### Screening crystals that contain oxygen by shear modulus

Which of 12 crystals that contain oxygen reaches a shear modulus of 55.3 GPa, within 3.0 GPa? We answer this with PBEsol in the unnamed plane-wave code, calculating one candidate at a time. Earlier calculations supply these values of the formation energy for the candidates:

| candidate | formation energy (eV/atom) |
|---|---|
| YScO3 (Pmn2_1) | −3.507 |
| SiGeSn2O8 (Cmm2) | −1.929 |
| SrHf2PbO6 (Imm2) | −2.997 |
| Li2HfWO6 (P4/m) | −2.513 |
| LiTa2CuO6 (R-3) | −2.404 |
| Ba2TiMoO6 (Fm-3m) | −2.875 |
| ZnCdHgO3 (C2/m) | −0.900 |
| CuPdO2 (R-3m) | −0.471 |
| GeSnO4 (Cmmm) | −1.697 |
| ZnGeO3 (R-3) | −1.647 |
| Sr6SiGeO2 (P4/mmm) | −1.420 |
| Nb3WO8 (C2/m) | −2.425 |

For crystals that contain oxygen, earlier results link a higher formation energy to a lower shear modulus in most cases, and the choice of the next candidate follows this trend.

Sr6SiGeO2 comes first and gives a shear modulus of 40.7 GPa.

To raise the value, the next candidate is SiGeSn2O8, with a lower formation energy of −1.929 eV/atom. It gives 116.6 GPa.

From a straight line through the last two points, the target lies at a formation energy near −1.518 eV/atom. The nearest remaining crystal, ZnGeO3 at −1.647 eV/atom, returns 55.5 GPa.

This crystal reaches the target of 55.3 GPa within the tolerance, and the search stops.